Our candidates are 13 crystals that contain zinc. The goal is a minimum direct gap of 1.574 eV, within 0.080 eV. Each calculation uses PBEsol in Elk and covers one crystal. For each candidate we already know the mean atomic mass. The table lists it.

| candidate | structure | mean atomic mass (u) |
|---|---|---|
| ZnGeN2 | R-3m | 41.51 |
| ZnO | rock salt | 40.69 |
| LiZnSb | P6_3mc | 64.69 |
| ZnS | P6_3mc | 48.72 |
| ZnBeSe2 | R3m | 58.08 |
| ZnSiSbAs | I2_12_12_1 | 72.54 |
| Zn2SeS | P-4m2 | 60.45 |
| ZnO | wurtzite | 40.69 |
| CdZnS2 | P-4m2 | 60.48 |
| Zn2TeSe | P-4m2 | 84.33 |
| Mg2Zn3CdSe6 | P3m1 | 69.25 |
| Zn2TeSe | R3m | 84.33 |
| LaZnAgAs2 | P3m1 | 92.40 |

Earlier results give us a rule of thumb for crystals that contain zinc. When the mean atomic mass is higher, the minimum direct gap is mostly smaller. This guides which candidate we try.

We start with LaZnAgAs2. The result is 0.262 eV.

That is too low. So next we pick a crystal with a lower mean atomic mass: Zn2SeS, at 60.45 u. It gives 1.542 eV.

It meets the target within the tolerance. We have found our crystal.